**Selecting from crystals of three elements by refractive index**

We look for a crystal with a refractive index of 2.23 within 0.05 among 12 crystals of three elements. Each candidate gets its own PBEsol calculation in VASP. From earlier calculations we already know the minimum direct gap of every candidate. The table collects these values.

| candidate | minimum direct gap (eV) |
|---|---|
| TaAgO3 (cubic perovskite) | 2.15 |
| ZrSi3C4 (Amm2) | 1.53 |
| Li2PtF6 (P4_2/mnm) | 2.45 |
| YAl3O6 (R3) | 4.99 |
| Na3PS4 (I-43m) | 2.14 |
| Be4Te3Se (P-4m2) | 1.73 |
| Al3AsP2 (Cc) | 1.56 |
| YAl2N3 (Immm) | 1.97 |
| AgBiF4 (Pmn2_1) | 2.12 |
| CsAuO (Cmcm) | 1.61 |
| LiSbF6 (R-3) | 5.01 |
| HfGeO4 (I-4m2) | 3.39 |

For crystals of three elements, earlier results link a larger minimum direct gap mostly to a lower refractive index. We pick candidates with this in mind.

A first calculation for Li2PtF6 yields 1.64. The result falls short of the target. Next comes Al3AsP2, whose minimum direct gap is smaller at 1.56 eV, and it yields 2.95. A straight line through the last two results places the target at a minimum direct gap of about 2.05 eV. Among the remaining candidates, AgBiF4 comes nearest, with 2.12 eV, and gives 1.91. A linear estimate from the last two results suggests a minimum direct gap of roughly 1.95 eV. The closest remaining candidate is YAl2N3 (1.97 eV), which yields 2.70. The results so far and the search rule put the minimum direct gap of the wanted crystal between 1.97 eV and 2.12 eV. No untried candidate falls in that range, so the search ends without a match. The closest result belongs to AgBiF4, with 1.91.